# Search over pressure for a chosen volume per atom in LiCd2Ge (F-43m)

The question is which pressure gives LiCd2Ge (F-43m) a volume per atom of 18.497 Å³, within 0.070 Å³. It is answered by calculations with PET-MAD-S 1.6, carried out in UPET. Calculations are available only at the following settings: 0, 1.5, 3 and 4.5 GPa.

The first setting tried is 0 GPa, and the value there is 19.499 Å³. It is known that pressure lowers the volume per atom. With the current value too high, the next run therefore uses 1.5 GPa and returns 18.941 Å³. Drawing a straight line through the last two results gives about 2.7 GPa for the target. The run is made at 3 GPa, the nearest available setting, and yields 18.455 Å³. The result agrees with the target of 18.497 Å³ within the tolerance, so the search stops here.

Below, the runs set out above are listed in full, in the order in which they were made.

```
pressure (GPa)  volume per atom (Å³)
0                             19.499
1.5                           18.941
3                             18.455
```